At which share of Na replaced by Cs does the Young's modulus of NaCl (rock salt) come to 30.47 GPa, within 3.00 GPa? This was determined from PBEsol calculations in Quantum ESPRESSO. Only a fixed set of settings can be used for the runs, namely 0, 25, 75 and 100 %.

A first calculation was made at 25 %, giving 25.03 GPa. The value is below the target. Since a single run does not show which way to go, a second one was made at 100 %, giving 17.35 GPa. The change was in the wrong direction, so the next run was made on the other side, at 0 %. This gives 38.15 GPa. Between the adjacent settings 0 % and 25 %, the result passes through the target of 30.47 GPa, but both values miss it by more than the tolerance. The best available setting is therefore 25 %, with 25.03 GPa. A linear estimate puts the crossing at about 15 %.